The question is which of 11 crystals that contain vanadium has a minimum direct gap of 3.297 eV, within 0.100 eV. The minimum direct gap is calculated with PBE+D3(BJ) in GPAW, one candidate at a time.

Earlier calculations provide the formation energy of all candidates, as summarized below.

| candidate | structure | formation energy (eV/atom) |
|---|---|---|
| VOF3 | Pnc2 | -2.44 |
| V2MoSiO10 | P-4 | -2.15 |
| VOF3 | P2_1/c | -2.55 |
| ScVAs2Cl2 | Pm | -0.87 |
| VOF3 | P-42_1m | -2.55 |
| VOF3 | P4_1 | -2.55 |
| ScVCl8 | P2 | -1.51 |
| VBiC2 | R3m | 0.93 |
| VInN2Cl2 | Cm | -0.57 |
| TaVMo2O11 | R3m | -2.16 |
| VSbBr8 | P2 | -0.86 |

For crystals that contain vanadium, earlier results link a higher formation energy with a smaller minimum direct gap in most cases, which indicates where to look next. First, ScVCl8 is calculated, giving a minimum direct gap of 0.611 eV. The value is too low, which points to a lower formation energy. The next candidate, VOF3 (P2_1/c) at -2.55 eV/atom, gives 3.342 eV. This is the crystal sought, and the search ends.